Target: a formation energy of -0.566 eV/atom, within 0.070 eV/atom, among 14 crystals of space group Cm. Candidates are computed in turn with MACE-MPA-0 in MACE. The volume per atom of every candidate is known from earlier calculations and listed below.

```
candidate       volume per atom (Å³)
BaSrAlGa7                     22.458
Ge4SN4O                       14.817
Al5NiCu2Ag2                   15.189
Al2GaIn3Sb4As2                30.678
Si4Ge4Sn3Pb                   26.280
Si3Ge2Sn3C4                   16.732
MgZn6SnO8                     13.114
MgZn4Cd3O8                    13.927
Ga4SbAs2P                     24.333
Ge2BiSbSe5                    28.957
Ga8SbAsP6                     22.180
Co2Pt5RuSi8                   14.268
Ti5Nb                         17.429
Sc2AlGaS5O                    18.747
```

Since a larger volume per atom has mostly meant a higher formation energy for crystals of space group Cm in earlier results, the next candidate is picked by its volume per atom.

First candidate: Ti5Nb, with a formation energy of 0.033 eV/atom.

This is too high. The next candidate should have a smaller volume per atom. MgZn6SnO8, at 13.114 Å³, gives -1.615 eV/atom.

From the last two results, a straight line points to a volume per atom near 15.861 Å³. Al5NiCu2Ag2 is nearest among those left, with 15.189 Å³, and gives -0.199 eV/atom.

A straight line through the last two results puts the target at a volume per atom of about 14.651 Å³. Of those left, Ge4SN4O comes nearest (14.817 Å³) and gives -0.350 eV/atom.

The result is too high. Next comes MgZn4Cd3O8, whose volume per atom is smaller (13.927 Å³). It gives -1.541 eV/atom.

The result is too low. Next comes Co2Pt5RuSi8, whose volume per atom is larger (14.268 Å³). It gives -0.648 eV/atom.

Outcome: none. By the search rule and the results so far, the volume per atom should lie between 14.268 Å³ and 14.817 Å³. No remaining candidate has a volume per atom in that interval. The nearest value came from Co2Pt5RuSi8 (-0.648 eV/atom).